Here the aim was a transverse speed of sound of 5.11 km/s, within 0.10 km/s, among 16 crystals of space group R-3m. Each candidate was calculated in turn at the SevenNet-l3i5 level in SevenNet.

The mean atomic mass of each candidate is already known and listed below.

```
candidate,mean atomic mass (u)
ZrCr3N4,38
Gd2SeO,102
LaTaSe2O2,85
Ga3InCd2O8,48
AlGa4N5,38
Ir3Sn2S2,125
Y4Zr3HfO14,47
Mg4ZnO5,24
Sc2GeTe2Se2,82
YInN2,58
Zr5Al2C3,55
TlCu3O2,71
FeCoNi2,58
Nb2CoNiSi2,60
NbV2B6,29
TiNbAl2Ru4,75
```

For crystals of space group R-3m, earlier results indicate that the transverse speed of sound is mostly lower where the mean atomic mass is higher. This served as a guide in the search.

With Ir3Sn2S2 as the first candidate, the transverse speed of sound is 1.77 km/s. Next, Y4Zr3HfO14 was chosen for its lower mean atomic mass of 47 u, since the previous value was too low. It yields 3.86 km/s. Being too low, the value calls for a lower mean atomic mass. For NbV2B6, with 29 u, the result is 5.14 km/s. Since its value matches the target of 5.11 km/s within the tolerance, this crystal is the one that was looked for.